### Finding a crystal with a chosen formation energy among crystals of three elements

The question is which of 11 crystals of three elements has a formation energy of −1.213 eV/atom, within 0.050 eV/atom. The formation energy is calculated for one candidate at a time with PBEsol in GPAW 26.7.0. The table gives the known mean atomic mass for every candidate.

| candidate | structure | mean atomic mass (u) |
|---|---|---|
| ZrCo2Si2 | I4/mmm | 53.1 |
| Zr3Hf4Sn | Pmm2 | 138.3 |
| V6Bi3Sb | R3m | 105.4 |
| NbMoAs2 | P-6m2 | 84.7 |
| Co5Ni2Pt3 | P4/mmm | 99.7 |
| Ta3V7C6 | P-62m | 60.7 |
| MnAs2O4 | P4_2/mbc | 38.4 |
| InFe3Ir4 | Pmmm | 131.4 |
| Zr2TeSe | Amm2 | 97.3 |
| AlNi2Cu | Pmm2 | 52.0 |
| Al3NiPt4 | P3m1 | 115.0 |

Among crystals of three elements, a higher mean atomic mass mostly goes with a higher formation energy. This rule comes from earlier results. It is used to pick the next candidate.

For InFe3Ir4, the first candidate, the formation energy is 0.129 eV/atom. The value is too high. The search moves to a lower mean atomic mass. For MnAs2O4, with 38.4 u, the result is −1.186 eV/atom. This result meets the target of −1.213 eV/atom. The search ends with this crystal.